Aim: find the pressure at which TiC (rock salt) has a maximum zone-centre phonon frequency without LO shift of 553.09 cm⁻¹, within 2.00 cm⁻¹. Calculations with PBEsol in Quantum ESPRESSO. Only the following settings are open for runs: 0, 3, 6 and 12 GPa.

At 12 GPa the first run gives 582.48 cm⁻¹. The starting setting was the end of the available range, and its value was too high. The search can move in one direction only. Next: 3 GPa, giving 552.27 cm⁻¹. The target was 553.09 cm⁻¹, and this result is within tolerance. Done.